Which of 15 crystals that contain indium has a minimum direct gap of 1.41 eV, within 0.05 eV? The candidates were calculated one at a time with PBE+D3(BJ) in VASP to answer this.

Earlier calculations give the formation energy of every candidate, and these values are collected in the following table.

| candidate | formation energy (eV/atom) |
|---|---|
| ScInO3 (P3m1) | -2.4118 |
| InBiSe3 (R3m) | -0.4469 |
| InSb3Se6 (R3m) | -0.3340 |
| In3BN4 (Cmc2_1) | -0.0040 |
| Ga3InN4 (P3m1) | -0.3644 |
| In6TeSe2S3 (Cm) | -0.4816 |
| In8Te3Se3S2 (P3m1) | -0.3979 |
| In2PCl (R3m) | -0.2694 |
| VInN2Cl2 (Cm) | -0.5867 |
| In2SeS (P6_3mc) | -0.5246 |
| Ga3InSe4 (Cm) | -0.5206 |
| Ga2In2Se3S (Cm) | -0.5320 |
| GaIn3O6 (R3) | -1.6887 |
| InCuCl4 (R-3m) | -0.7369 |
| CaInH2N (P-6m2) | 0.0972 |

Since earlier results for crystals that contain indium mostly pair a higher formation energy with a smaller minimum direct gap, candidates were chosen with this in mind.

The first calculation, for In6TeSe2S3, gives a minimum direct gap of 0.39 eV. As the result falls short of the target, GaIn3O6, with a lower formation energy of -1.6887 eV/atom, is calculated next and gives 1.37 eV. That matches 1.41 eV within the tolerance, so this crystal is the one being looked for.